Among 17 crystals that contain hafnium, one with a mean nearest-neighbour distance of 1.9771 Å (tolerance 0.0200 Å) is sought. Candidates are calculated one by one using PBEsol+U in SIESTA. For guidance, the mean atomic mass of each candidate is known and tabulated here.

| candidate | mean atomic mass (u) |
|---|---|
| CaHfTiPbO6 (I-4) | 56.96 |
| HfTiPb2O6 (R3m) | 73.68 |
| BaSrHfTiO6 (F-43m) | 54.73 |
| CaHfTiPbO6 (P-42_1m) | 56.96 |
| Sr2ZrHfO6 (P4/mcc) | 54.09 |
| Zr2HfTiSe8 (P-4m2) | 86.71 |
| HfTiO4 (I-4m2) | 48.39 |
| Zr2HfTiO8 (I-42m) | 44.73 |
| Li2HfMoO6 (R-3) | 38.43 |
| Zr2HfTiS8 (I-42m) | 55.44 |
| HfSi3O8 (R3m) | 32.56 |
| SrHfTiPbO6 (F-43m) | 61.72 |
| Zr2HfTiO8 (P2) | 44.73 |
| CaHfTiPbO6 (P-42c) | 56.96 |
| SrHfO3 (I4/mcm) | 62.82 |
| Zr2HfTiO8 (P-4m2) | 44.73 |
| HfO2 (rutile) | 70.16 |

In earlier results for crystals that contain hafnium, mean atomic masses and mean nearest-neighbour distances mostly moved in the same direction: a higher mean atomic mass, a larger mean nearest-neighbour distance. This trend guides the selection here.

First candidate: BaSrHfTiO6. Calculated mean nearest-neighbour distance: 2.1606 Å.

Since the result is above target, Zr2HfTiO8 (I-42m) is chosen for its lower mean atomic mass of 44.73 u. It gives 1.9933 Å.

That matches the target of 1.9771 Å, so this crystal is the one sought. The search is complete after two runs.